Looking for a target shear modulus among crystals that contain aluminium

The question here is which of 11 crystals that contain aluminium has a shear modulus of 43 GPa, within 1 GPa. We calculate the shear modulus for one candidate at a time with SevenNet-0 in SevenNet. From previous calculations, we already know the formation energy of every candidate. They are listed below.

| candidate | structure | formation energy (eV/atom) |
|---|---|---|
| Al4CoNiRu2 | R-3m | −0.699 |
| TiTaNbAl9 | Cm | −0.380 |
| Al4SbAs3 | P-43m | −0.405 |
| AlGaInP3 | Imm2 | −0.420 |
| La2AlGaO6 | C2/m | −3.024 |
| Zr3HfAlInN2 | P3m1 | −1.101 |
| Al4As3P | P3m1 | −0.525 |
| AlGa2P3O12 | C2 | −2.339 |
| AlGaInSb3 | P3m1 | −0.139 |
| MgAl3GaCdO8 | R3m | −2.517 |
| Al4Ni3Cu | P4/mmm | −0.571 |

To choose among the candidates, we lean on earlier results for crystals that contain aluminium. In those, a higher formation energy mostly came with a lower shear modulus.

The first candidate is Al4Ni3Cu, and its shear modulus comes out as 33 GPa.

To bring the value up, we choose a crystal with a lower formation energy, namely Zr3HfAlInN2 (−1.101 eV/atom). The result is 43 GPa.

This crystal meets the target of 43 GPa within the tolerance, and the search ends.